### Finding the biaxial strain in the (001) plane that gives NaBiS2 (I4_1/amd) a target strain normal to the plane

The question addressed here is what biaxial strain in the (001) plane gives NaBiS2 (I4_1/amd) a strain normal to the plane of 0.77 %, to within 0.10 %. Each step is a calculation with PBEsol, carried out in VASP 6.6.1. The available settings are limited to -2, -1, +1 and +2 %.

The first run, at -2 %, gives 0.97 %.

The current value is too high, and a crystal that is stretched in a plane usually gets thinner across it. The search therefore continued with -1 %, which produced 0.45 %. No setting meets the target. The results for the neighbouring settings -2 % and -1 % lie either side of 0.77 %, but neither falls within the tolerance. The closer of the two is -2 %, at 0.97 %, and a straight line between them reaches 0.77 % at about -1.6 %.